## Searching among crystals of space group Pm for a chosen band gap

Our question is which of 14 crystals of space group Pm has a band gap of 2.530 eV, allowing a tolerance of 0.100 eV. We calculate the band gap with PBE in CP2K 2026.2, one candidate after another. The geometry of each crystal was taken from a previous relaxation, which used PBEsol as its method. We already know the mean atomic mass for all candidates, and it is listed below.

```
candidate     mean atomic mass (u)
Pd5Pt3Si7Ge                     87
HfTiV2O8                        38
Pb4TeSeS2                      137
ZrNb3CN3                        53
YAlGa2N4                        39
In3AsP2                         80
Pt4Si3Ge                       117
Sc2AlGaCd2O8                    39
Zn3CdO4                         47
RbLiH2O2                        21
ZrHfCN                          74
AlIn3N4                         53
ZrSi4GeN8                       28
BaCaRu2O6                       48
```

To choose among the candidates, we rely on earlier results for crystals of space group Pm. In those, a higher mean atomic mass has mostly been accompanied by a smaller band gap.

We begin with In3AsP2, whose band gap comes out as 0.249 eV.

That falls short of the target, so we move to a lower mean atomic mass and calculate RbLiH2O2 (21 u). The result is 3.062 eV.

From a linear estimate based on the last two results, the target lies at a mean atomic mass of about 32 u. Among those left, ZrSi4GeN8 is nearest (28 u) and gives 2.541 eV.

This crystal therefore meets the target of 2.530 eV within the tolerance, and the search stops after three runs.